Among 16 crystals that contain cadmium, the one with a minimum direct gap of 2.01 eV, within 0.10 eV, was sought. The minimum direct gap was calculated for one candidate at a time at the revPBE level with FLEUR. All calculations were performed on geometries previously relaxed with PBEsol. For each candidate, the mean atomic mass is already known and is given in the table below.

| candidate | mean atomic mass (u) |
|---|---|
| Cd4Te2SeS (P3m1) | 102 |
| CdS (NiAs type) | 72 |
| CdTe (wurtzite) | 120 |
| Cd2SnPb2S5 (R3m) | 92 |
| MgCdSn2O6 (R3) | 47 |
| Lu2CdSe4 (spinel) | 111 |
| CdTe (P6_3mc) | 120 |
| Cd3HgTe4 (Cm) | 131 |
| BeCdSeS (P3m1) | 58 |
| Na6CdCl8 (Fm-3m) | 36 |
| SrCdAsI (Pmm2) | 100 |
| MgCdSeS (R3m) | 62 |
| Na6CdI8 (Fm-3m) | 84 |
| Cd3HgS4 (Cm) | 83 |
| Na6CdBr8 (Fm-3m) | 59 |
| Mg3Cd2O5 (I4/mmm) | 38 |

The choice of the next candidate was based on earlier results for crystals that contain cadmium, according to which a higher mean atomic mass is mostly accompanied by a smaller minimum direct gap.

For Cd3HgS4, the first candidate, the minimum direct gap was calculated as 0.85 eV. A crystal with a lower mean atomic mass was required, since the result was too low. For BeCdSeS, with 58 u, the calculation yielded 1.21 eV. This result is too low, so a crystal with a lower mean atomic mass was chosen next: Mg3Cd2O5, whose mean atomic mass is 38 u. It gave 2.28 eV. A straight line through the last two results put the target at a mean atomic mass of about 43 u. Of the candidates left, MgCdSn2O6 came nearest, at 47 u, and gave 1.99 eV. With this value, the crystal sought was found, and no further candidates were examined.